Search across 14 crystals of space group Imm2. Target volume per atom: 27.53 Å³ ± 0.80 Å³. Each candidate is run with SevenNet-0 in SevenNet. Mean atomic mass is already known for all candidates:

| candidate | mean atomic mass (u) |
|---|---|
| AlIn2SbAs2 | 88.0 |
| Si7Ge3 | 41.4 |
| Zr2TaRuO8 | 49.4 |
| AlGaCu2O4 | 36.0 |
| AlGa4P5 | 46.1 |
| La2GaPd2As | 105.9 |
| Ga3SbAs2 | 80.1 |
| GaIn2Sb3 | 110.8 |
| Nb2CO | 53.5 |
| TiIn3 | 98.1 |
| MnCoSn2 | 87.8 |
| WMoC2 | 76.0 |
| SiGeSn2 | 84.5 |
| YScInN3 | 48.5 |

Earlier results for crystals of space group Imm2 show that a higher mean atomic mass mostly comes with a larger volume per atom. This guides the choice of candidate.

Starting point YScInN3, result 13.16 Å³.

Result too low. Next candidate TiIn3, mean atomic mass 98.1 u, higher than before. Result 22.37 Å³.

This lies below the target. A crystal with a higher mean atomic mass is tried next: GaIn2Sb3, at 110.8 u. The result is 34.32 Å³.

Linear estimate: mean atomic mass near 103.6 u. La2GaPd2As, at 105.9 u, is nearest among those left and gives 23.24 Å³.

Search closed without a match. From the results so far and the selection rule, the wanted crystal should have a mean atomic mass between 105.9 u and 110.8 u, but none of the untried candidates falls in that range. Closest result: 23.24 Å³ for La2GaPd2As.